We determine the pressure at which Cd5Se2S3 (R3m) attains a volume per atom of 24.314 Å³ to within 0.200 Å³, using PET-OMat-S in UPET. No setting other than 0, 2, 4 and 8 GPa can be sampled.

The first run, at 0 GPa, gives 27.602 Å³.

2 GPa is chosen next because the value is too high and pressure lowers the volume per atom. This run gives 26.595 Å³.

A straight line through the last two runs reaches the target at about 6.5 GPa. The nearest available setting, 8 GPa, gives 24.432 Å³.

No further adjustment is required, as this result meets the tolerance.